**Search for a specific electron affinity among films with (0001) faces**

The question is which of 12 films with (0001) faces has an electron affinity of 4.6 eV, within 0.1 eV. The electron affinity was calculated for one candidate at a time, with LDA in Quantum ESPRESSO.

The table below gives the band gap of the candidates, taken from earlier calculations.

| candidate | crystal structure | film | band gap (eV) |
|---|---|---|---|
| Ge3N4(0001) | P6_3/m | 4.6 Å | 0.52 |
| Si3N4(0001) | P6_3/m | 4.3 Å | 1.29 |
| Te(0001) | P3_121 | 6.0 Å | 0.54 |
| Al2O3(0001) | – | 9 Å, Al at the surface | 4.81 |
| Si15P2N18(0001) | – | 7 Å, P at the surface | 1.42 |
| Si15Sb2N18(0001) | – | 7 Å, Sb at the surface | 1.53 |
| Si15As2N18(0001) | – | 7 Å, As at the surface | 1.20 |
| GeO2(0001) | P3_221 | 11.3 Å | 3.03 |
| LiNbO3(0001) | R-3 | 18.5 Å | 3.98 |
| GaP(0001) | R-3m | 6.3 Å | 1.46 |
| GaInO3(0001) | R-3 | 14.0 Å | 1.87 |
| CdSnO3(0001) | R-3 | 19.7 Å | 1.43 |

The choice of the next candidate is guided by earlier results for films with (0001) faces, in which a larger band gap mostly coincided with a smaller electron affinity. The calculation for Si3N4(0001), the first candidate, gives 4.8 eV. That is too high, so the next candidate should have a larger band gap: GaP(0001), at 1.46 eV. It gave 3.4 eV. Too low, so Si15P2N18(0001) was next, as its band gap of 1.42 eV is smaller. The result was 4.6 eV. That matches the target of 4.6 eV, so this crystal is the one looked for.